This section asks one question. What biaxial strain in the (001) plane gives WMo3S8 (Pmm2) a minimum direct gap of 1.485 eV, within 0.005 eV? Runs with PBE+D3(BJ) in VASP 6.6.1 settle it. The available settings are 0, +0.8, +1.6 and +2.4 %. No others can be used.

The first run, at +2.4 %, gives 1.513 eV.

The search started from an extreme setting. That run gave a value that was too high. All remaining settings therefore lie on one side. The next choice was +1.6 %, which gave 1.484 eV.

This meets the target of 1.485 eV within the tolerance. The search ends after two runs.

Interpolation between the runs puts an exact value of 1.485 eV near +1.628 %.